The target is a strain normal to the plane of 0.7 % for Fe7Pt (Cmmm), with a tolerance of 0.1 %. The setting varied is biaxial strain in the (010) plane, and each point is calculated with PBEsol in VASP 6.6.1. The accessible settings are limited to -2, -1, +1 and +2 %.

The first run, at +2 %, gives -1.5 %. The search moves to +1 %, because the value is too low and a crystal that is stretched in a plane usually gets thinner across it. The result there is -0.7 %.

A straight line through the last two runs reaches the target at about -0.7 %. The nearest available setting is -1 %, which gives 0.7 %. That matches the target of 0.7 % within the tolerance, and the search stops here.

Below is a list of all runs, from first to last.

| strain (%) | normal strain (%) |
|---|---|
| 2 | -1.5 |
| 1 | -0.7 |
| -1 | 0.7 |